# Searching films that contain oxygen for a chosen electron affinity

Among 9 films that contain oxygen, we search for one whose electron affinity equals 4.0 eV to within 0.1 eV. Each candidate is calculated in turn with rev-vdW-DF2 in CP2K. All calculations start from crystal structures that were first relaxed with PBE.

Earlier calculations provide the band gap for all of the candidates, summarised in the table that follows.

```
candidate       crystal structure                     film  band gap (eV)
Sr2ZrSnO6(100)             P4/mbm                    5.8 Å            2.6
LiNbO3(10-11)                 R-3                   17.3 Å            3.7
ZrHfSO3(010)                    –   10 Å, S at the surface            2.3
MgTi2O5(001)                 Cmcm                   15.2 Å            2.1
ZrHfSeO3(010)                   –  10 Å, Se at the surface            1.9
ZrHfO4(010)                     –   10 Å, O at the surface            3.3
Al2O3(100)                   C2/m                   17.4 Å            4.3
LaNbO4(001)                I4_1/a                    5.9 Å            4.2
BaAgO2(001)                  Cmcm                    4.4 Å            0.2
```

Earlier results for films that contain oxygen show that those with a larger band gap mostly have a smaller electron affinity. This trend guides the choice among the candidates. We begin with ZrHfSO3(010), for which the calculation gives 4.9 eV. Being above the target, this result leads us to ZrHfO4(010), which has a larger band gap of 3.3 eV. The calculation returns 4.0 eV. That crystal meets the target within the tolerance, so the search concludes here, having taken two runs.